## Finding the strain along [0001] under uniaxial stress that gives Al5W (P6_322) a chosen density

Which strain along [0001] under uniaxial stress gives Al5W (P6_322) a density of 5.83 g/cm³, within 0.01 g/cm³? This is found by calculation, with r2SCAN in VASP 6.6.1. The choice is restricted to -0.8, 0, +0.8 and +1.6 %.

Starting at 0 %, the value comes out at 5.85 g/cm³. The value so far is too high. Since stretching a crystal usually lowers its density, the next setting is +0.8 %, on the side this points to. It gives 5.82 g/cm³. That meets the target of 5.83 g/cm³ within the tolerance, so no further runs are needed.